Finding the pressure at which ZnSe2C2 (Pc) reaches a given volume per atom

Problem: find the pressure for which the volume per atom of ZnSe2C2 (Pc) equals 13.976 Å³ within a tolerance of 0.070 Å³. Calculations use PBEsol in VASP 6.6.1. Consider only 0, 2, 4, 6 and 8 GPa, since runs at any other setting are not possible here.

The run at 0 GPa returns 15.190 Å³.

With the value too high, the next setting is chosen on the side indicated by the fact that pressure lowers the volume per atom. This is 4 GPa, and the result is 14.328 Å³.

From the last two runs, a linear estimate gives 5.6 GPa. The run at the nearest setting, 6 GPa, yields 14.003 Å³.

The value is accepted. In total, three runs were made.